Using ABINIT at the PBE level, we search for the pressure that brings the minimum direct gap of CsHf2InO6 (P4/mmm) to 0.517 eV within 0.010 eV. Runs are available at 0, 3, 6 and 9 GPa and at no intermediate values.

We start at 0 GPa and obtain 0.443 eV.

Here the first setting, taken from one end of the range, gave too low a result. Consequently, the search moves to 3 GPa, which gives 0.494 eV.

Further along, at 6 GPa, the result is 0.542 eV.

Although the target of 0.517 eV falls between the results for 3 GPa and 6 GPa, neither neighbouring setting is within the tolerance. The nearest result, 0.494 eV, comes from 3 GPa. Interpolating linearly gives an estimate of about 4.4 GPa.